In this part I wanted to find out which of 10 crystals of two elements has a band gap of 1.16 eV, within 0.10 eV. I calculated the band gap for one candidate at a time with mTASK in VASP 6.6.1. The crystal structures used here had already been relaxed with HSE06+D3. Since the mean atomic mass was already available for all candidates, I collected it in this table.

| candidate | mean atomic mass (u) |
|---|---|
| P2S3 (P2_1/c) | 32 |
| MoSe2 (P6_3/mmc) | 85 |
| Te2C (rutile) | 89 |
| GeCl3 (R-3) | 45 |
| GaSe (R-3m) | 74 |
| GaS (R-3m) | 51 |
| GaTe (R-3m) | 99 |
| CO2 (Pbcn) | 15 |
| Se2C (P4_2/mnm) | 57 |
| MoS2 (P6_3/mmc) | 53 |

Among crystals of two elements, a higher mean atomic mass mostly goes with a smaller band gap, according to earlier results. This helped me decide which candidate to try.

For GeCl3, the first candidate, I got a band gap of 5.06 eV. To bring the result down, I went to MoSe2, which has a higher mean atomic mass (85 u). Its result was 1.40 eV. Using the last two results for a linear estimate, I expected the target at a mean atomic mass of about 88 u. Among the remaining crystals, Te2C with 89 u was the nearest, and its result was 2.13 eV. The result of Te2C went against the trend I had assumed, which means the mean atomic mass does not explain everything. I continued with the remaining candidates. Since the result was above the target, I moved to a higher mean atomic mass and tried GaTe (99 u), which gave 1.18 eV. This crystal is the one I was looking for, so the search ended there.